We want the density of Nb3Si (Pm-3n) to be 7.77 g/cm³, within 0.02 g/cm³. The question is which pressure gives this. Calculations with r2SCAN in VASP 6.6.1 answer it. The runs can be done at 0, 2, 4, 6 and 8 GPa. No other settings are possible.

The first setting is 0 GPa. The value there is 7.70 g/cm³. The value so far is too low. We know that pressure raises the density. So the next setting is 2 GPa, on the side this points to. It gives 7.78 g/cm³.

This meets the target of 7.77 g/cm³ within the tolerance. The search took two runs. For exactly 7.77 g/cm³, interpolation between the runs gives about 1.75 GPa.